Calculations with PBE in CP2K were performed for one candidate at a time, in order to identify among 13 crystals that contain iodine one whose band gap is 2.199 eV, within 0.100 eV. The following table gives the formation energy of the candidates, taken from earlier calculations.

```
candidate    structure  formation energy (eV/atom)
Rb5ICl4         P4/mmm                       -1.83
Na3ScI6          Fm-3m                       -1.28
CsPbIBr2          Pmmm                       -1.31
CsMnI3        P6_3/mmc                       -1.14
CsSrI2Cl            Pm                       -2.00
Li2ScInI6        Fm-3m                       -0.95
Tl3I2Br          P-6m2                       -0.85
Cs2AlCuI6       P4/mmm                       -0.98
Cs4SnPb3I12         Pm                       -1.17
RbIO4           I4_1/a                       -0.52
Ba2SeI2           Ibam                       -1.94
Rb2InAuI6       P4/mmm                       -0.93
LiCuIBr            R3m                       -0.82
```

Earlier results for crystals that contain iodine show that those with a higher formation energy mostly have a smaller band gap. This relation was used to guide the choice of candidates. The first candidate is CsSrI2Cl, whose band gap was calculated as 3.707 eV. A crystal with a higher formation energy was needed after this high value, and CsPbIBr2, at -1.31 eV/atom, was calculated, giving 2.401 eV. The two most recent results, joined by a straight line, point to a formation energy of roughly -1.20 eV/atom. Cs4SnPb3I12, with -1.17 eV/atom, is the nearest remaining candidate, and its calculation gave 2.218 eV. The result matches the target of 2.199 eV, and the search among the crystals was ended.